Question: at which pressure does the density of MgSiAs2 (I-42d) reach 3.703 g/cm³, within 0.006 g/cm³? Calculations with PBEsol in VASP answer it. Runs are possible only at 0, 0.5, 1 and 2 GPa.

The first try uses 1 GPa and yields 3.648 g/cm³.
The value so far is too low. Since pressure raises the density, the next run uses 2 GPa. It gives 3.703 g/cm³.
That is within the tolerance. The search ends after two runs.